### Pressure and the volume per atom of CoSi2 (fluorite)

We search for the pressure that brings the volume per atom of CoSi2 (fluorite) to 12.69 Å³ within 0.02 Å³, using PET-OMat-S in UPET 0.3.1. The setup permits calculations at 0, 2, 4 and 8 GPa and at no other settings.

A first calculation at 0 GPa returns 12.81 Å³. The current result is too high, and pressure lowers the volume per atom. The search therefore tries 2 GPa next and obtains 12.69 Å³. That result meets the tolerance, and the search ends after two runs.